This search looks for the biaxial strain in the (001) plane that brings the in-plane stress of Ni2Pt2SiGe3 (Pm) to 5.2 GPa. A deviation of up to 0.6 GPa is accepted. All runs use PBEsol in VASP. Calculations could be carried out at -3, -1.5, +1.5 and +3 % and at no other settings.

The starting point is +1.5 %. It gives 3.3 GPa. The result so far is too low. It is known that more stretching needs more tensile stress. The next run therefore uses +3 %. It gives 6.2 GPa. The target of 5.2 GPa is not reached within the tolerance by any available setting. It lies between the results of the neighbouring settings +1.5 % and +3 %. The nearer result is 6.2 GPa, obtained with +3 %. A linear estimate places the target at about +2.5 %.